The task is to determine the biaxial strain in the (001) plane that brings the density of CuInS2 (I-42d) to 4.79 g/cm³ within 0.01 g/cm³. All runs use PBEsol in the unnamed code. The accessible settings are limited to 0, +1, +2 and +3 %.

Run 1 at 0 %: 4.85 g/cm³.

Stretching a crystal usually lowers its density. With the value too high, this points to +2 % as the next setting. Result: 4.79 g/cm³. The target of 4.79 g/cm³ is met within tolerance, and the search stops here.